The pressure that brings the minimum direct gap of YNbO4 (Cmmm) to 4.59 eV ± 0.01 eV is sought, using HSE06@PBE in GPAW 26.7.0. Before the calculations, each structure was relaxed with r2SCAN. Permitted settings for the runs are 0, 3, 6 and 12 GPa. Intermediate values are not available.

A first calculation at 0 GPa yields 4.45 eV. The opening run at the end of the available range fell short of the target. With one side excluded, 6 GPa is tried next. It gives 4.52 eV.

From a straight line through the last two points, the target lies near 12.0 GPa. At 12 GPa, the nearest setting, the result is 4.59 eV. The search ends at 12 GPa: 4.59 eV meets 4.59 eV, after three runs.